For TiB2 (P6/mmm) we search for the uniaxial strain along y that gives a volume per atom of 8.13 Å³ within 0.03 Å³. Each run is a PBEsol calculation in the unnamed code. Calculations can be done at -2.79, -1.04, 0 and +3.88 %, and at no other setting.

At 0 % the result is 8.37 Å³.

Our last value was too high, and since stretching a crystal usually gives it more volume, we know where to look next. The run at −2.79 % gives 8.14 Å³. This is close enough to the target of 8.13 Å³, and the search stops after two runs.